Selecting from crystals that contain sulfur by shear modulus

Which of 12 crystals that contain sulfur has a shear modulus of 22.75 GPa, within 0.50 GPa? The shear modulus is calculated for one candidate at a time with MACE-MPA-0+D3(BJ) in MACE.

The table below lists the volume per atom of the candidates, as obtained in earlier calculations.

| candidate | structure | volume per atom (Å³) |
|---|---|---|
| Ga3In9TeSe9S2 | P31m | 28.592 |
| Zr2Hf3Se7S3 | P3m1 | 23.516 |
| HfPtS4 | P2/m | 19.928 |
| AlGaP2S8 | C2 | 21.317 |
| Al8Se7S | Cm | 24.210 |
| In2SeS | Pmn2_1 | 24.662 |
| ZnCd2Te2S | P3m1 | 29.745 |
| W3MoTe3SeS4 | Pm | 20.376 |
| CuSiPS | R3m | 17.280 |
| Bi4TeSe2S3 | P2/m | 28.006 |
| Hf3Se2S4 | Cm | 22.343 |
| Ga2In2Te2SeS | Cm | 28.997 |

Earlier results for crystals that contain sulfur show a tendency for the shear modulus to be lower when the volume per atom is larger. This is used to guide the selection.

Starting with CuSiPS, we obtain a shear modulus of 27.08 GPa. The value exceeds the target, so we turn to a larger volume per atom and calculate HfPtS4 (19.928 Å³), which yields 23.04 GPa. This crystal is therefore the one that was sought, and the search ends after two runs.